Among 10 crystals of two elements, we look for one with a mean nearest-neighbour distance of 2.4158 Å, to within 0.0100 Å. Each candidate is calculated in turn, with PET-OMAD-S in UPET.

The table below gives the mean atomic mass of each candidate, which is known beforehand.

| candidate | structure | mean atomic mass (u) |
|---|---|---|
| Al3Ni2 | P-3m1 | 39.67 |
| Pt2Ge | P-62m | 154.26 |
| GePb | wurtzite | 139.91 |
| Pd5Pt3 | R-3m | 139.67 |
| Ti2O3 | Pnma | 28.75 |
| TaCu | P4/mmm | 122.25 |
| V3Ge | Pm-3n | 56.36 |
| Zr2Cd | I4/mmm | 98.29 |
| Si5Ge3 | Amm2 | 44.79 |
| LuCu5 | F-43m | 82.12 |

Among crystals of two elements, a higher mean atomic mass mostly goes with a larger mean nearest-neighbour distance, according to earlier results. That helps us pick the next candidate. Our first calculation, for Pt2Ge, gives 2.4844 Å. That is too high, so next we take a crystal with a lower mean atomic mass: GePb, whose mean atomic mass is 139.91 u. It gives 2.7371 Å. GePb does not follow the rule of thumb, as its result lies further from the target. So the mean atomic mass alone does not settle it, and we continue. Since the result is above the target, we pick LuCu5, with a lower mean atomic mass of 82.12 u. Result: 2.5632 Å. Going by a straight line through the last two points, a mean atomic mass of about 33.14 u should hit the target. The nearest candidate left is Ti2O3 (28.75 u), giving 2.0309 Å. The last two results, joined by a straight line, suggest a mean atomic mass of about 67.34 u. Nearest among the rest is V3Ge with 56.36 u, and it comes out at 2.4206 Å. That is within the tolerance, so the search is over.